For Si5GeN8 (Pm), the strain normal to the plane is to be brought to 1.0 %, within 0.2 %, by choice of biaxial strain in the (001) plane. Each run is a calculation with r2SCAN in VASP 6.6.1. The set of settings for which results can be obtained is limited to -3, -1.5, +1.5 and +3 %.

A first calculation at +3 % returns −2.2 %.

The current result is too low. It is known that a crystal that is stretched in a plane usually gets thinner across it. The search therefore moves to −1.5 %, which yields 1.1 %. This meets the target 1.0 % within the tolerance. The search ends, having taken two runs.